To find the strain along [0001] under uniaxial stress at which LaAlO3 (R-3c) has a density of 6.47 g/cm³ (within 0.01 g/cm³), I ran a series of SevenNet-l3i5+D3(BJ) calculations in SevenNet 0.13.0. Calculations can only be run at the following settings: 0, +1, +2 and +3 %.

At 0 %, the calculation gives 6.51 g/cm³. Because stretching a crystal usually lowers its density, and the current value is too high, the appropriate next step is +1 %. The run there gives 6.47 g/cm³. That is close enough to the target of 6.47 g/cm³, and the search concludes after two runs.